Tuning the transverse strain of Nb2WCN2 (P3m1) through the strain along [0001] under uniaxial stress

Our question concerns Nb2WCN2 (P3m1): what strain along [0001] under uniaxial stress brings its transverse strain to -0.221 %, give or take 0.030 %? To find out, we run PBE calculations in VASP. Only -1.6, -0.8, +0.8 and +1.6 % are available as settings for the runs, and any answer must be chosen from among them.

Our first run is at +0.8 %, and it comes out at -0.142 %. Since the value is too high and a crystal that is stretched in one direction usually shrinks across it, there is no need to test settings on the other side. The next run, at +1.6 %, produces -0.278 %. Although the target of -0.221 % lies between the results for +0.8 % and +1.6 %, which are neighbours among the available settings, neither result is close enough to count. The best we can report is +1.6 %, giving -0.278 %. Interpolating linearly between the two results suggests that the target would be reached at about +1.26 %.